### A wanted maximum zone-centre phonon frequency without LO shift within a set of crystals of three elements

Using UPET 0.3.1 with PET-MAD-S 1.6, we calculate the maximum zone-centre phonon frequency without LO shift of one candidate at a time until one of the 11 crystals of three elements comes within 20.00 cm⁻¹ of 142.19 cm⁻¹.

To guide the search we use the mean atomic mass, already known for each candidate and listed below.

\begin{tabular}{lrr}
\hline
candidate & structure & mean atomic mass (u) \\
\hline
Hg5SeS4 & I-4m2 & 121.0 \\
Sr2CdPt & R3m & 120.7 \\
Al3CuPt & P3m1 & 67.9 \\
Ta3V7C6 & P-62m & 60.7 \\
Pt4Pb7Sb & R3 & 196.0 \\
VSiGe & I4mm & 50.6 \\
AlBSb2 & R3m & 70.3 \\
Ga4AsP3 & Pmm2 & 55.8 \\
Al5As4P & Cm & 46.6 \\
HfPdGe & P4/nmm & 119.2 \\
CsAu2Cl3 & Cmcm & 105.5 \\
\hline
\end{tabular}

We can use what is known about crystals of three elements. In earlier results, those with a higher mean atomic mass mostly had a lower maximum zone-centre phonon frequency without LO shift, and we choose the next candidate accordingly.

We start with CsAu2Cl3. Its maximum zone-centre phonon frequency without LO shift is 273.49 cm⁻¹. That is too high, so we turn to a crystal with a higher mean atomic mass: Hg5SeS4, with 121.0 u. It gives 249.82 cm⁻¹. Drawing a straight line through the two latest results, we expect the target at a mean atomic mass of about 191.5 u. We take Pt4Pb7Sb, at 196.0 u, and obtain 155.17 cm⁻¹. So this crystal fits the target within the tolerance, and we stop here.